Which of 12 crystals of space group P4/nmm that contain bismuth has a density of 8.753 g/cm³, within 0.100 g/cm³? Candidates are calculated one by one with PBEsol in VASP.

Already at hand is the mean atomic mass of every candidate:

\begin{tabular}{lr}
\hline
candidate & mean atomic mass (u) \\
\hline
Lu2BiN & 143.23 \\
KCdBi & 120.16 \\
BaMgBiCl & 101.52 \\
LaBiSe2O & 104.37 \\
SmBiTe & 162.31 \\
MgMnBi2 & 124.30 \\
KSrHfBiO6 & 61.02 \\
MgInBi & 116.03 \\
LaFeBiO & 104.93 \\
MgHgBi & 144.62 \\
Lu2BiAs & 158.46 \\
AgBiTeO & 115.11 \\
\hline
\end{tabular}

Earlier results for crystals of space group P4/nmm that contain bismuth show that a higher mean atomic mass mostly goes with a higher density. This guides the choice. A first run on MgInBi returns a density of 6.909 g/cm³. Too low. A crystal with a higher mean atomic mass comes next: MgHgBi, at 144.62 u. It gives 9.582 g/cm³. Joining the last two results by a straight line points to a mean atomic mass of roughly 135.75 u. Lu2BiN lies nearest with 143.23 u and yields 11.185 g/cm³. The rule of thumb fails for Lu2BiN, whose result drifted from the target. More than mean atomic mass is at work. To bring the value down, the next candidate has a lower mean atomic mass: KCdBi (120.16 u). It returns 6.054 g/cm³. A straight line through the last two results puts the target at a mean atomic mass of about 132.30 u. Closest among those left is MgMnBi2 (124.30 u), which gives 8.698 g/cm³. With this result, the crystal sought is identified.